The task is to find, among 11 crystals that contain zinc, one with an effective electron mass of 0.29 mₑ ± 0.01 mₑ. Candidates are calculated one after another with LDA in SIESTA 5.4.2. All calculations start from structures that were relaxed earlier with PBEsol.

Before the search starts, the band gap of the candidates is already available from earlier calculations. The values are collected here.

| candidate | band gap (eV) |
|---|---|
| Mg3Zn3Cd4Hg2S12 (P31m) | 1.33 |
| Mg3Zn3CdHg5S12 (P31m) | 0.82 |
| Zn3Cd3SeS5 (P3m1) | 0.65 |
| ZnHgS2 (P3m1) | 0.45 |
| Rb3ZnCl5 (I4/mcm) | 4.14 |
| ZnSnO3 (C2/m) | 1.43 |
| MgZnCdHgS4 (P3) | 1.15 |
| MgZnSiO4 (I2_12_12_1) | 3.47 |
| ZnAl2Te4 (I-4) | 1.65 |
| ZnBeGeSnP4 (I-4) | 1.01 |
| Mg3Zn2Se2S3 (R3m) | 2.05 |

Earlier results for crystals that contain zinc show that those with a larger band gap mostly have a larger effective electron mass. This guides the choice of the next candidate. We start with Zn3Cd3SeS5. Its effective electron mass comes out as 0.12 mₑ. The value is too low, so the search turns to a larger band gap: Mg3Zn2Se2S3, at 2.05 eV, gives 0.16 mₑ. The value is too low. We move to a larger band gap and take MgZnSiO4 (3.47 eV), which gives 0.37 mₑ. The search ends here without a match. From the results so far and the rule that guided the search, the wanted crystal should have a band gap between 2.05 eV and 3.47 eV, but none of the untried candidates falls in that range. The closest result was that of MgZnSiO4, with 0.37 mₑ.